Which biaxial strain in the (0001) plane gives Ga4C3 (R-3m) the wanted mean nearest-neighbour distance

At which biaxial strain in the (0001) plane does the mean nearest-neighbour distance of Ga4C3 (R-3m) reach 2.013 Å, within 0.002 Å? We answer this with HSE06 calculations in the unnamed plane-wave code. Our setup supports runs at -1.6, -0.8, 0, +0.8 and +1.6 % only.

At −0.8 %, the first calculation yields 1.998 Å. The current result is too low, and stretching a crystal usually moves its atoms apart. The next run therefore uses +0.8 % and yields 2.014 Å. The result matches the target of 2.013 Å within the tolerance, and the search stops after two runs. Interpolating between the runs puts exactly 2.013 Å at about +0.700 %.